This search asks which pressure gives SiGeO4 (Fmmm) a lattice parameter c of 13.202 Å, to within 0.030 Å. Each step is a rigid-ion Morse calculation in LAMMPS. Each candidate setting must come from this list: 0, 4, 8, 12 and 16 GPa.

At 12 GPa, the calculation returns 13.065 Å.

The value so far is too low. Since pressure usually shortens the lattice parameters, the next run moves to 8 GPa, which gives 13.211 Å.

The value falls inside the tolerance around the target, which ends the search after two runs.

To reach precisely 13.202 Å, interpolation between the runs suggests a setting of about 8.25 GPa.